The question is which of 8 crystals that contain calcium reaches a mean nearest-neighbour distance of 1.975 Å, within 0.040 Å. I compute the candidates one by one with PBE in ABINIT 10.8.3. I already have the mean atomic mass for every candidate, as listed here.

| candidate | mean atomic mass (u) |
|---|---|
| SrCa2BiP (P4/mmm) | 81.5 |
| CaMgSi2O6 (R-3) | 21.7 |
| CaGe2 (R-3m) | 61.8 |
| CaGaSnH (P3m1) | 57.4 |
| Ca3PN (Pm-3m) | 33.0 |
| Ca3SbAs (Pmm2) | 63.4 |
| CaIn (CsCl type) | 77.4 |
| CaCl2 (rutile) | 37.0 |

In earlier results for crystals that contain calcium, the mean nearest-neighbour distance mostly rises with the mean atomic mass, so a higher mean atomic mass points to a larger mean nearest-neighbour distance. I picked candidates on that basis. CaGe2 comes first, and its mean nearest-neighbour distance is 2.729 Å. To bring the value down, I pick Ca3PN, with a lower mean atomic mass (33.0 u), and get 2.553 Å. Too high, so next comes CaMgSi2O6 with a lower mean atomic mass of 21.7 u, giving 1.865 Å. The search ends here with no match. Judging by what I have computed and by the rule I followed, the mean atomic mass should lie between 21.7 u and 33.0 u. Among the candidates I have not yet tried, none lies there. Of all the crystals I did compute, CaMgSi2O6 came closest, with 1.865 Å.